Here we search for the biaxial strain in the (0001) plane that brings the density of Pb2TeSe (R-3m) to 8.790 g/cm³, to within 0.020 g/cm³. Each trial is a calculation with LDA in CP2K. Only -1, 0, +1 and +2 % are available as settings for the runs, and any answer must be chosen from among them.

We begin with a first run at 0 %, which gives 8.749 g/cm³.

With a value that is too low, we can use what physics tells us to pick the next setting. In this case stretching a crystal usually lowers its density, which points toward -1 %, and that setting gives 8.834 g/cm³.

The search stops at this point because the target 8.790 g/cm³ falls between the results of the neighbouring settings -1 % and 0 %, and both lie outside the tolerance. The closer one is 0 %, giving 8.749 g/cm³. Interpolating along a straight line between the two results places the target at about -0.5 %.